Picking out one of the crystals that contain platinum by its longitudinal speed of sound

Suppose we want a crystal with a longitudinal speed of sound of 6.1 km/s, give or take 0.1 km/s, among 14 crystals that contain platinum. We calculate the longitudinal speed of sound of the candidates one by one with PET-OMat-S, using UPET. The table below gives the known mean atomic mass of each candidate.

```
candidate            mean atomic mass (u)
Al6Ni2CuPt (P3m1)                    53.8
FePdPt2 (P4/mmm)                    138.1
Co7Pt (Fmm2)                         76.0
Li2AlPt (F-43m)                      59.0
Al6Co3AgPt2 (P-3m1)                  69.7
Fe2Ni2Pd3Pt (Amm2)                   92.9
Co2Ni2PdPt3 (Amm2)                  115.9
MnCoNiPt (Pmm2)                      91.9
Pt3RuSi3Ge (Pm)                     105.4
TiAl2CoPt2 (Amm2)                    91.8
Tl2Pt (I4/mcm)                      201.3
Al3Pt5 (Cmmm)                       132.0
Pt2MoSnS8 (C2/m)                     71.8
Ca2HfPtO6 (C2/m)                     55.0
```

A useful guide here comes from earlier results for crystals that contain platinum. In these, a higher mean atomic mass is mostly found together with a lower longitudinal speed of sound, and we chose candidates accordingly.

Our first choice is Al3Pt5, with a calculated longitudinal speed of sound of 4.5 km/s.

That lies below the target, so we move to Ca2HfPtO6, which has a lower mean atomic mass of 55.0 u. The calculation gives 5.5 km/s.

This is too low, so we next take a crystal with a lower mean atomic mass: Al6Ni2CuPt, whose mean atomic mass is 53.8 u. It gives 6.1 km/s.

This crystal is therefore the one we set out to find, with 6.1 km/s as the target, and no further candidates needed checking.